This search uses AM05 in VASP 6.6.1 to find out at which pressure the volume per atom of ThAu2 (P6/mmm) comes to 21.054 Å³, within 0.050 Å³. The available settings are limited to 0, 1.5, 3, 4.5 and 6 GPa.

We start at 0 GPa, which gives 21.832 Å³. The value so far is too high. Since pressure lowers the volume per atom, the next run uses 1.5 GPa, which gives 21.562 Å³. A linear estimate from the last two runs points to about 4.3 GPa. The closest setting we can use is 4.5 GPa, and it gives 21.059 Å³. This result is within tolerance, and the search is done.

All of the runs above appear in the following table, in order of execution.

```
pressure (GPa)  volume per atom (Å³)
0                             21.832
1.5                           21.562
4.5                           21.059
```